For BN (P6_3/mmc), which strain along [1-100] under uniaxial stress brings the volume per atom to 8.963 Å³? We accept a result within 0.010 Å³. Calculations are done with rev-vdW-DF2, using Quantum ESPRESSO 7.5. Runs are possible only at -3, -2, -1 and 0 %.

At 0 %, the first run gives 8.994 Å³. We try −2 % next, because the value is too high and stretching a crystal usually gives it more volume. The run gives 8.845 Å³. The runs at −2 % and 0 % lie on opposite sides of the target. A setting between them, −1 %, gives 8.919 Å³. Result: no setting works. −1 % and 0 % sit next to each other and bracket 8.963 Å³. Neither is close enough. The nearest is 0 % at 8.994 Å³. Interpolating linearly between them gives about −0.4 %.